The aim was a mean nearest-neighbour distance of 2.1900 Å for Sc3GaN4 (R-3m), with a tolerance of 0.0020 Å, reached by varying the strain along [11-20] under uniaxial stress. All runs were done in UPET 0.3.1 at the PET-OMat-S+D3(BJ) level. Runs were available for 0, +0.75, +1.5 and +2.25 %, and only for these.

The run at 0 % came first and yielded 2.2020 Å.

The first run used a setting at one end of the range and gave a value that was too high. The search therefore moved to the only side left and tried +0.75 %, which gave 2.1900 Å. The result lay within the tolerance of the target, so no further runs were made.